# Minimum direct gap as a selection criterion within crystals of space group C2/m

This section describes a search among 10 crystals of space group C2/m for a minimum direct gap of 0.29 eV, within a tolerance of 0.03 eV. Each candidate was calculated in turn with LDA as implemented in VASP. We did not relax the structures again. They had already been relaxed with r2SCAN+D3(BJ). The table below lists the mean atomic mass of each candidate, which is already known.

| candidate | mean atomic mass (u) |
|---|---|
| PS2 | 31.70 |
| WSeS | 98.29 |
| Zr2Hf3S10 | 69.23 |
| As2Se3 | 77.35 |
| AsS2 | 46.35 |
| TeI | 127.25 |
| TeCl | 81.53 |
| TeBr | 103.75 |
| In2TeSe | 109.05 |
| Bi4Sb2Te9 | 148.52 |

For crystals of space group C2/m, earlier results indicate that the minimum direct gap is mostly smaller where the mean atomic mass is higher. The choice of candidates follows this trend. The first candidate is TeBr, whose minimum direct gap comes out as 0.84 eV. This is above the target, so we turned to Bi4Sb2Te9, whose mean atomic mass of 148.52 u is higher. Its result is 0.29 eV. The search is complete: this is the crystal being looked for.